### Selecting from crystals of two elements by Debye temperature

We search 15 crystals of two elements for a Debye temperature of 201.21 K. The tolerance is 9.00 K. Candidates are calculated one after the other with PET-OMat-S in UPET.

For each candidate, the mean nearest-neighbour distance is known from earlier calculations. The values are as follows.

```
candidate    structure  mean nearest-neighbour distance (Å)
Rh7W             Fm-3m                                2.720
SiSn       zinc blende                                2.629
InAs              Pa-3                                2.652
InAs       zinc blende                                2.681
ThAg2           P6/mmm                                2.981
AlPt              R-3m                                2.636
MgCu2           P6/mmm                                2.561
MnPt4           I4/mmm                                2.728
Co5Mo3             R32                                2.374
Cu3Ru             C2/m                                2.505
MnFe3             C2/m                                2.478
ScPt3       Cu3Au type                                2.831
SrSi2           P4_132                                2.691
WC             WC type                                2.211
CdS          rock salt                                2.752
```

This trend holds for crystals of two elements in earlier results: a larger mean nearest-neighbour distance mostly means a lower Debye temperature. It guides the next choice.

The search begins with Cu3Ru, which gives 361.28 K. Too high, so a crystal with a larger mean nearest-neighbour distance is tried: ScPt3, at 2.831 Å, which gives 296.37 K. Since the value is too high, we try ThAg2. Its mean nearest-neighbour distance of 2.981 Å is larger. The result is 196.00 K. It meets the target within the tolerance. The search ends after three runs.